Using PET-MAD-S 1.6 in UPET, we look for the share of Si replaced by Sn at which SiGe (wurtzite) reaches a longitudinal speed of sound of 5.231 km/s, allowing 0.100 km/s either way. Runs can only be done at the following settings: 0, 33.3, 66.7, 83.3 and 100 %.

We start at 100 % and get 3.996 km/s.

The first run already used the setting at one end of the range, and the result came out too low. That leaves only the settings on one side, so the next run uses 83.3 %, which gives 4.246 km/s.

From a straight line through the last two points, the target should be at roughly 18 %. At 33.3 %, the nearest setting, we get 5.219 km/s.

This is close enough to the target of 5.231 km/s, which ends the search after three runs.